## Target mean nearest-neighbour distance for Sn (I4_1/amd): a search over share of Sn replaced by Si

Here the share of Sn replaced by Si is varied until the calculated mean nearest-neighbour distance of Sn (I4_1/amd) lies within 0.030 Å of 2.602 Å. All runs use PBEsol in VASP. No runs can be made between the listed settings, which are 0, 25, 50, 75 and 100 %.

Starting at 50 %, the workflow obtains 2.770 Å. Because the result is too high and one run cannot tell which way to go, 0 % is tried as a second setting, giving 3.015 Å. Drawing a straight line through the two most recent results puts the target near 84 %, so the next run uses the closest available setting, 75 %, and obtains 2.611 Å. With this, the target of 2.602 Å is met within the tolerance, and no further runs are needed.